Calculations with PBE in SIESTA are used to track down the biaxial strain in the (001) plane at which the band gap of AlSb (zinc blende) comes to 1.055 eV, allowing a margin of 0.020 eV. Runs are available at -3.6, -2.4, -1.2 and 0 % and at no other settings.

Starting at 0 %, the calculation returns 1.308 eV. The search began at the edge of the range, where the result turned out too high. That narrowed the options to settings on one side only, and the following run, with -2.4 %, gives 1.123 eV. Fitting a straight line to the last two points puts the target near -3.3 %. At -3.6 %, the nearest setting available, the result is 1.006 eV. Settings -3.6 % and -2.4 % sit next to each other in the available range, and the target of 1.055 eV falls between their results. Neither is close enough to count, however. The best that can be offered is -3.6 %, which gives 1.006 eV, together with a linear estimate of about -3.1 % for where the target would be reached.